Among 8 crystals that contain sulfur, a crystal is sought whose effective electron mass is 0.09 mₑ, within 0.02 mₑ. Each candidate is calculated in turn with rev-vdW-DF2, using VASP. The structures used were those relaxed previously with r2SCAN+D3(BJ), a separate method.

The minimum direct gap of every candidate is known from previous calculations and is tabulated as follows.

<table>
<tr><th>candidate</th><th>minimum direct gap (eV)</th></tr>
<tr><td>Sn3Se5S (Cm)</td><td>0.634</td></tr>
<tr><td>Sn3SeS5 (R3)</td><td>1.335</td></tr>
<tr><td>ZrHfTiS6 (R3)</td><td>0.955</td></tr>
<tr><td>Ga4SeS3 (Cm)</td><td>1.285</td></tr>
<tr><td>SiSnSe3S (P3m1)</td><td>0.965</td></tr>
<tr><td>HfSnS4 (P-3m1)</td><td>1.630</td></tr>
<tr><td>Hf3SeS5 (R3)</td><td>1.453</td></tr>
<tr><td>In2SeS (R3m)</td><td>0.483</td></tr>
</table>

Within crystals that contain sulfur, earlier data show that crystals with a larger minimum direct gap mostly also have a larger effective electron mass. This is used to direct the search. For the first candidate, HfSnS4, the effective electron mass is found to be 0.55 mₑ. The value lies above the target. The next candidate has a smaller minimum direct gap: Sn3Se5S, at 0.634 eV, which gives 0.32 mₑ. Since the result is too high, In2SeS is chosen next for its smaller minimum direct gap of 0.483 eV. The result is 0.10 mₑ. This crystal is the one sought, and the search ends here.